### Determination of the pressure that yields a prescribed change in volume per atom in In2SbP (P3m1)

A sequence of runs with LDA in Quantum ESPRESSO is carried out to identify the pressure at which the change in volume per atom of In2SbP (P3m1) equals −3.34 % within 0.20 %. The settings considered here are restricted to 1, 2, 3 and 4 GPa.

The first run, at 1 GPa, yields −1.72 %. The first calculation used the setting at one end of the range and gave a value above the target. The search was accordingly restricted to the remaining side, where 2 GPa yielded −3.28 %. This lies within the tolerance, and the search was concluded after two runs.